The question is which biaxial strain in the (001) plane brings the volume per atom of Al2O3 (C2/m) to 9.408 Å³, within 0.020 Å³. Calculations with PBEsol in GPAW 26.7.0 answer it. The available settings are limited to -1.6, -0.8, 0, +0.8 and +1.6 %.

The first run, at +0.8 %, gives 9.639 Å³. The result so far is too high, and stretching a crystal usually gives it more volume. This points to 0 %, which gives 9.528 Å³. The last two runs, joined by a straight line, put the target near −0.86 %. The run at −0.8 %, the closest setting available, gives 9.421 Å³. The target is 9.408 Å³, and this result is within tolerance. The search ends after three runs.